The task in this exercise is to find the biaxial strain in the (001) plane that brings the volume per atom of TiSi2O6 (C222) to 15.94 Å³, to within 0.02 Å³, using CHGNet 0.3.0 as implemented in the chgnet package. Calculations are available only at the following settings: -2, -1, 0, +1 and +2 %.

A first calculation at 0 % returns 16.06 Å³. Recall that stretching a crystal usually gives it more volume. The value so far being too high, the next run takes -1 %, and the result is 15.94 Å³. Here the result meets the target within the tolerance, and the search is complete after two runs.